Screening crystals that contain strontium for a given Young's modulus

This section identifies which of 11 crystals that contain strontium reaches a Young's modulus of 39.98 GPa to within 6.00 GPa. Each candidate is calculated in turn with SevenNet-l3i5 in SevenNet. Values of mean nearest-neighbour distance for all candidates, known from earlier calculations, are collected in the table below.

```
candidate             mean nearest-neighbour distance (Å)
BaSrZrTiO6 (F-43m)                                   2.18
Sr3Nb2SnO9 (P4/mmm)                                  2.22
SrS (rock salt)                                      3.03
Sr2NbPO6 (P4/mmm)                                    2.08
BaSrRu2O6 (P4/mmm)                                   2.17
SrAl2Ge2O8 (P-3)                                     1.81
Sr2HfTiO6 (Amm2)                                     2.09
Sr2MnAlO6 (P4/mmm)                                   2.08
Sr2Si (antifluorite)                                 3.33
BaSrNF (R3m)                                         2.70
SrMg4Ti (P-6m2)                                      2.98
```

Earlier results for crystals that contain strontium show that those with a larger mean nearest-neighbour distance mostly have a lower Young's modulus. This guides the choice of candidates. For SrS, the first candidate, the Young's modulus comes out as 66.70 GPa. This is above the target, so a crystal with a larger mean nearest-neighbour distance is next: Sr2Si, with 3.33 Å. It gives 37.60 GPa. With a result matching 39.98 GPa, this crystal is the one sought, identified after two runs.